I search 10 crystals of space group P-31c for a mean nearest-neighbour distance of 1.909 Å ± 0.020 Å, calculating one candidate after another with MACE-MPA-0 in MACE.

Known values of the mean atomic mass for the candidates:

| candidate | mean atomic mass (u) |
|---|---|
| Nb6CN2 | 66.4 |
| Li2MnF6 | 20.3 |
| LiGaPtCl6 | 53.8 |
| PbSbAsO6 | 55.5 |
| Pb6O | 179.9 |
| CaLiInF6 | 30.6 |
| CaLiVF6 | 23.5 |
| K2TaNbO6 | 44.8 |
| CaLiAlF6 | 20.9 |
| Sn6O | 104.0 |

Within crystals of space group P-31c, earlier results link a higher mean atomic mass to a larger mean nearest-neighbour distance in most cases. I let this steer the search. Starting with LiGaPtCl6, I obtain 2.457 Å. That is too high, so I turn to a crystal with a lower mean atomic mass: Li2MnF6, at 20.3 u. It gives 1.903 Å. This crystal meets the target, which ends the search after two runs.